The task is to find the biaxial strain in the (001) plane at which the mean nearest-neighbour distance of Ni3Sn2Bi2 (C2/m) reaches 2.648 Å, within 0.002 Å. Calculations with PBEsol in VASP answer it. Settings are fixed in advance. They are -1.5, -0.75, 0, +0.75 and +1.5 %, and runs are possible at these only.

First run: at 0 %, the value is 2.626 Å. So far the result is too low. Since stretching a crystal usually moves its atoms apart, the search moves to +0.75 %. That run gives 2.637 Å. The last two runs suggest, on a straight line, a setting of about +1.50 %. The nearest available one is +1.5 %. At +1.5 %, the value is 2.648 Å. The result meets the target of 2.648 Å within the tolerance. The search stops after three runs.